Goal: find the pressure at which the density of PtTeSe (P3m1) reaches 10.408 g/cm³, within 0.010 g/cm³. Calculations with PBE+D3(BJ) in VASP are used to answer this. Only 0, 0.5, 1, 1.5 and 2 GPa are available as settings for the runs.

The search starts at 0 GPa, which gives 10.210 g/cm³. Because pressure raises the density, a value that is too low means stepping toward 1 GPa. Result: 10.346 g/cm³. Fitting a straight line to the last pair of runs points to about 1.46 GPa. At 1.5 GPa, the nearest setting on offer, the result is 10.410 g/cm³. This meets the tolerance. Search finished.